Screening crystals that contain indium for a target effective hole mass

The aim is to find which of 8 crystals that contain indium has an effective hole mass of 0.128 mₑ, within 0.005 mₑ. The effective hole mass is calculated for one candidate at a time with PBE in GPAW 26.7.0. The crystal structures were relaxed with PBE+D3(BJ) before these calculations. The table lists the band gap of each candidate, taken from earlier calculations.

| candidate | structure | band gap (eV) |
|---|---|---|
| In4Se3S | P3m1 | 0.45 |
| GaInSeS | R3m | 0.77 |
| GaIn3Se3S | P3m1 | 0.40 |
| GaInSe2 | R3m | 0.34 |
| Ga2InSe2S | Cm | 0.79 |
| Ga3InSe3S | P3m1 | 0.56 |
| Ga3InSe2S2 | Pm | 0.97 |
| GaInS2 | P-3m1 | 1.00 |

To steer the search, the trend from earlier results for crystals that contain indium is used. Where the band gap is larger, the effective hole mass is mostly larger as well.

1. The search starts with GaInSeS, which gives 0.248 mₑ.
2. Above target. Next is GaInSe2, chosen for its smaller band gap (0.34 eV), with the result 0.125 mₑ.

This crystal is the one that was looked for, and the search ends here.